Here we look for a crystal with a volume per atom of 15.6 Å³, within 0.2 Å³, among 13 crystals of space group Cmc2_1 that contain oxygen. One candidate at a time is calculated with PBEsol using VASP. To guide the choice, the table below gives the known mean atomic mass for every candidate.

| candidate | mean atomic mass (u) |
|---|---|
| BaSrSnO4 | 58.2 |
| NiO | 37.3 |
| La2Si2O7 | 40.5 |
| Y3GaO6 | 43.2 |
| Na2NiO2 | 27.3 |
| MgSn2O3 | 51.6 |
| MgHg2O3 | 78.9 |
| LaY2AlO6 | 44.0 |
| MgZn2O3 | 33.8 |
| Mg3Sn2O7 | 35.2 |
| La2TiGeO7 | 46.4 |
| GePbO2 | 78.0 |
| Zr3N2O3 | 43.7 |

Among crystals of space group Cmc2_1 that contain oxygen, those with a higher mean atomic mass have mostly shown a larger volume per atom in earlier results. That rule guides the choice here.

To start, we calculate Na2NiO2 and obtain 11.7 Å³.

That falls short, so the next candidate is BaSrSnO4, with a higher mean atomic mass of 58.2 u. Its result is 15.6 Å³.

Here we have found the crystal we wanted, after two runs.